## Screening crystals of space group C2/m for a given volume per atom

This entry searches 11 crystals of space group C2/m for one with a volume per atom of 23.523 Å³, within 0.700 Å³. Candidates are calculated one by one with r2SCAN+D3(BJ) in VASP.

The mean atomic mass is known for all candidates and is given here.

| candidate | mean atomic mass (u) |
|---|---|
| Al2O3 | 20.4 |
| AlB3P4 | 22.9 |
| TaSn3Se8 | 97.4 |
| Bi | 209.0 |
| Hf3Te2Se2S2 | 112.5 |
| Sb2Te2Se | 115.5 |
| ZrHfMo4O16 | 41.3 |
| BiBr | 144.4 |
| Sb2AsTe2 | 114.7 |
| GeSn2Se6 | 87.1 |
| GaTe | 98.7 |

Among crystals of space group C2/m, those with a higher mean atomic mass mostly have a larger volume per atom. The search uses this. The first candidate is Sb2Te2Se. Its volume per atom is 30.976 Å³. That is too high. So the next candidate has a lower mean atomic mass: GeSn2Se6, with 87.1 u. It gives 25.253 Å³. This is too high. The next candidate is ZrHfMo4O16, whose mean atomic mass is lower, at 41.3 u. It gives 14.449 Å³. No match found. Going by the results so far and the search rule, the wanted crystal should have a mean atomic mass from 41.3 u to 87.1 u. No untried candidate has a mean atomic mass in this range. The closest result was 25.253 Å³, for GeSn2Se6.